### Biaxial strain in the (0001) plane as a means of setting the volume per atom of Ba3CaRu2O9 (P-3m1)

At which biaxial strain in the (0001) plane does the volume per atom of Ba3CaRu2O9 (P-3m1) attain 13.373 Å³, within a tolerance of 0.030 Å³? This question is addressed by PBEsol calculations in Quantum ESPRESSO 7.5. The available runs are restricted to settings of -2, -1, 0, +1 and +2 %.

The first run, at +1 %, gives 13.703 Å³. The value obtained so far is too high. Since stretching a crystal usually gives it more volume, the next run used 0 %, which gave 13.542 Å³. A linear estimate from the last two runs gives about −1.0 %. The nearest setting that can be used is −1 %, yielding 13.387 Å³. With this result inside the tolerance, the search is complete after three runs in total.